Finding the pressure that gives GeTe (R3m) the wanted density

Here the target is a density of 6.248 g/cm³ for GeTe (R3m), within 0.020 g/cm³, and the quantity we vary is the pressure. Calculations are done with MACE-MPA-0 in MACE 0.3.16. Keep in mind that calculations are available only at 0, 0.5, 1 and 2 GPa, so the answer has to be one of these settings.

At 0 GPa, the first calculation yields 5.815 g/cm³.

So far the result is too low. Recall that pressure raises the density. Following that, we try 0.5 GPa next and obtain 5.915 g/cm³.

A linear estimate from the last two points puts the target near 2.17 GPa. We take the closest setting, 2 GPa, and obtain 6.244 g/cm³.

The target is met within the tolerance, and the search is complete.